Which of 11 crystals of three elements has a mean nearest-neighbour distance of 2.615 Å, within 0.020 Å? We calculate the mean nearest-neighbour distance one candidate at a time with rev-vdW-DF2 in CP2K.

We start from the mean atomic mass of each candidate, already available and shown below.

| candidate | mean atomic mass (u) |
|---|---|
| ZrNb2C3 (P-3m1) | 52.18 |
| InPt2As (Pmn2_1) | 144.98 |
| TaNb2C3 (Immm) | 67.13 |
| Ta3Nb3Br16 (Cm) | 95.46 |
| ZrNbN2 (P4/mmm) | 53.04 |
| TaMoN (P4/nmm) | 96.97 |
| PtWS4 (P2/m) | 84.53 |
| B2PN (R3m) | 16.65 |
| AlIn4P5 (R3m) | 64.11 |
| CdHgS2 (Cm) | 94.28 |
| Hf3SnS8 (P-4m2) | 75.89 |

Earlier results for crystals of three elements show that those with a higher mean atomic mass mostly have a larger mean nearest-neighbour distance. This guides the choice of candidates.

The first result, for TaNb2C3, is 2.227 Å.

This is too low, so the next candidate has a higher mean atomic mass: Ta3Nb3Br16, with 95.46 u. It gives 2.630 Å.

With this, the crystal that was looked for is found.